### A screen of crystals that contain hafnium by transverse speed of sound

Out of 10 crystals that contain hafnium, which one has a transverse speed of sound of 3.309 km/s (within 0.070 km/s)? To find out, we calculated the transverse speed of sound for the candidates one after the other, using PET-MAD-S 1.6 in UPET. The table below lists the mean nearest-neighbour distance of each candidate, taken from earlier calculations.

| candidate | mean nearest-neighbour distance (Å) |
|---|---|
| Hf3Nb5C7N (Amm2) | 2.2382 |
| ZrHf3N4 (I4/mmm) | 2.2618 |
| HfTiGe2 (P2_1/m) | 2.6298 |
| ZrHf3SiCN2 (P1) | 2.1965 |
| ZrHf4CN4 (Imm2) | 2.2545 |
| HfWSe4 (Pc) | 2.5761 |
| Hf3TiAl2C2 (P-6m2) | 2.3951 |
| ZrHfB2 (Pmc2_1) | 2.1737 |
| Hf4PdPt3Ge4 (P-43m) | 2.6420 |
| YHfC2 (R-3m) | 2.3865 |

To pick candidates, we used a trend from earlier results for crystals that contain hafnium. There, a larger mean nearest-neighbour distance mostly comes with a lower transverse speed of sound. The first candidate is ZrHfB2, and its transverse speed of sound comes out as 3.833 km/s. Since this is too high, the next candidate should have a larger mean nearest-neighbour distance. We chose ZrHf3N4 (2.2618 Å) and got 3.274 km/s. This matches 3.309 km/s within the tolerance, so the search is over.